**Control of the strain normal to the plane of TaAlPb2O6 (P4/mmm) by biaxial strain in the (001) plane**

PET-OMAD-S+D3(BJ) calculations with UPET locate the biaxial strain in the (001) plane giving TaAlPb2O6 (P4/mmm) a strain normal to the plane of −0.72 % (tolerance 0.07 %). The accessible settings are restricted to -1, -0.5, +0.5 and +1 %.

A first calculation at +0.5 % yields −0.35 %.

Because a crystal that is stretched in a plane usually gets thinner across it, a value that is too high points to +1 %. It gives −0.69 %. This is within tolerance of the target, and no further runs are needed.